## Finding the share of Ga replaced by Al at which AgGaS2 (I-42d) has the lattice parameter b we want

The goal is a lattice parameter b of 8.135 Å for AgGaS2 (I-42d), within 0.002 Å. We look for the share of Ga replaced by Al that gives it. The runs use HSE06 in VASP. The catch is that runs exist for 0, 25, 50, 75 and 100 % and for nothing in between.

First try: 25 %. That gives 8.143 Å. Too high. With only one point, the direction is unclear. A second run at 50 % gives 8.135 Å. This is close enough to 8.135 Å. We are done, after two runs.